This part searches for a value of the biaxial strain in the (100) plane that brings the volume per atom of Mg3HgO4 (Cmmm) to 10.99 Å³. Results within 0.01 Å³ count as a match. The method is PBE, and the program is ABINIT. We were limited to runs at -2.25, -1.5, -0.75 and 0 %.

The first run, at 0 %, gives 11.09 Å³. So far the result is too high. Since stretching a crystal usually gives it more volume, the next setting should be -0.75 %. The run with -0.75 % gives 10.99 Å³. This result is within the tolerance of the target. The search ends here.